Which of 9 crystals of space group P4mm that contain oxygen reaches a minimum direct gap of 2.727 eV, within 0.070 eV? G0W0@PBE calculations in VASP test one candidate at a time. Relaxation of the structures was done earlier with r2SCAN, not with the method used here. Already known for all candidates is the mean atomic mass:

<table>
<tr><th>candidate</th><th>mean atomic mass (u)</th></tr>
<tr><td>CaHfPb2O6</td><td>73</td></tr>
<tr><td>Ba2TiSnO6</td><td>54</td></tr>
<tr><td>SnPbO3</td><td>75</td></tr>
<tr><td>CaZrPb2O6</td><td>64</td></tr>
<tr><td>MgSnO3</td><td>38</td></tr>
<tr><td>SrTiPb2O6</td><td>65</td></tr>
<tr><td>SrTiO3</td><td>37</td></tr>
<tr><td>MgZrO3</td><td>33</td></tr>
<tr><td>KNbO3</td><td>36</td></tr>
</table>

Since a higher mean atomic mass has mostly meant a smaller minimum direct gap for crystals of space group P4mm that contain oxygen in earlier results, the next candidate is picked by its mean atomic mass. First candidate: CaHfPb2O6, with a minimum direct gap of 2.203 eV. Since the result falls short of the target, the next candidate is chosen with a lower mean atomic mass. This is CaZrPb2O6, with a mean atomic mass of 64 u, and its calculation yields 2.169 eV. Against the rule of thumb, CaZrPb2O6 lands further from the target. The mean atomic mass alone does not decide the result, and the search continues. To go up, the next choice is MgSnO3, whose mean atomic mass of 38 u is lower. It gives 2.722 eV. With this result the search has found its crystal, after three runs.